This brief seeks the strain along [100] under uniaxial stress that brings the volume per atom of Sc2HfO5 (Cmc2_1) to 13.621 Å³ within 0.010 Å³, using MACE-MPA-0 in MACE. Runs can be performed only at -3.6, -2.4, -1.2 and 0 %.

The first run, at 0 %, gives 13.718 Å³. The value so far is too high. Since stretching a crystal usually gives it more volume, the next setting is -1.2 %, which gives 13.651 Å³. Not yet far enough, so the search continues to -3.6 %, which gives 13.520 Å³. The target lies between the results at -3.6 % and -1.2 %, so the next run is at -2.4 %, between them. It gives 13.585 Å³. The target of 13.621 Å³ sits between the results for -2.4 % and -1.2 %, two neighbouring settings, and neither is close enough. -1.2 % gives the nearer value, 13.651 Å³. A linear fit between the two suggests about -1.7 %.

The complete set of runs, listed in the order performed, is as follows.

```
strain (%)	volume per atom (Å³)
0	13.718
-1.2	13.651
-3.6	13.520
-2.4	13.585
```